Finding a target band gap among crystals that contain beryllium

Which of 8 crystals that contain beryllium has a band gap of 4.46 eV, within 0.10 eV? We calculate the band gap with TASK in GPAW 26.7.0, one candidate at a time. We use crystal structures that PBEsol relaxed beforehand. For every candidate, we already know the mean atomic mass, listed here:

| candidate | mean atomic mass (u) |
|---|---|
| BeO (wurtzite) | 13 |
| CaBe2As2 (P-3m1) | 42 |
| ZnBe3Cd2Te3Se3 (P31m) | 78 |
| BeSe (wurtzite) | 44 |
| BeHg2Te2S (Imm2) | 116 |
| ZnBeGaCuS4 (I-4) | 42 |
| ZnBeTe2 (P-4m2) | 82 |
| ZnBeSe2 (P3m1) | 58 |

Earlier results for crystals that contain beryllium guide the search. In these crystals, the band gap is mostly smaller when the mean atomic mass is higher. The first candidate, ZnBeSe2, gives 3.86 eV. The value falls short, so the search moves to a lower mean atomic mass. BeSe, at 44 u, returns 4.52 eV. With this result, the search has found the crystal it needs.